### Finding a given minimum direct gap among crystals that contain sulfur

Which of 15 crystals that contain sulfur comes to a minimum direct gap of 2.613 eV, give or take 0.100 eV? To find out, HSE06 calculations in the unnamed plane-wave code are run for one candidate at a time. The crystal structures used here had been relaxed beforehand with PBEsol.

For each candidate, the table gives the mean atomic mass, which is known in advance.

| candidate | structure | mean atomic mass (u) |
|---|---|---|
| CdCu2SnS4 | I-4 | 61 |
| PtTeS | F-43m | 118 |
| Au2SeC2SN2 | Pm | 70 |
| Be2CdHgS4 | P3m1 | 57 |
| In2CS | P3m1 | 68 |
| YCu3S3 | R-3 | 54 |
| MgZn3S4 | P3m1 | 44 |
| KLaHf2S6 | P4/mmm | 73 |
| Cd4Se3S | Cm | 90 |
| Cu2HgSnS4 | I-4 | 72 |
| Mg2SeS | P-4m2 | 40 |
| LaSc2S4Br | P4/mmm | 55 |
| In2CuAgS4 | I-4 | 66 |
| CsNa3S2 | C2/m | 44 |
| GeSnSeS | R3m | 76 |

Within crystals that contain sulfur, previous results suggest that a higher mean atomic mass usually comes with a smaller minimum direct gap, so the mean atomic mass serves as a guide.

The calculation for Cu2HgSnS4, the first candidate, yields a minimum direct gap of 0.620 eV. Since the result lies below the target, the next candidate should have a lower mean atomic mass. The crystal Mg2SeS, with 40 u, gives 3.841 eV. A linear estimate through the previous two points places the target at a mean atomic mass near 52 u. Of the untried candidates, YCu3S3 with 54 u lies closest and comes out at 2.608 eV. With this the result falls inside the tolerance, which identifies the crystal that was looked for.